The task is to find the share of Hf replaced by Sc that gives HfN (rock salt) a Debye temperature of 654.14 K. The result may differ from the target by 20.00 K. Each run uses PBEsol in Quantum ESPRESSO 7.5. Runs can be carried out at 0, 25, 50, 75 and 100 % and at no other settings.

The search starts at 75 %. The result is 759.86 K.

The first value lies above the target. One run cannot tell which way to move. A second run at 25 % gives 580.71 K.

A straight line through the two latest runs suggests about 45 %. The run is made at 50 %, the closest available setting. It gives 664.18 K.

That meets the target of 654.14 K. No further runs are needed.

The following table collects every run described so far. The rows follow the order of the calculations.

```
share replaced (%)  elastic Debye temperature (K)
75                                         759.86
25                                         580.71
50                                         664.18
```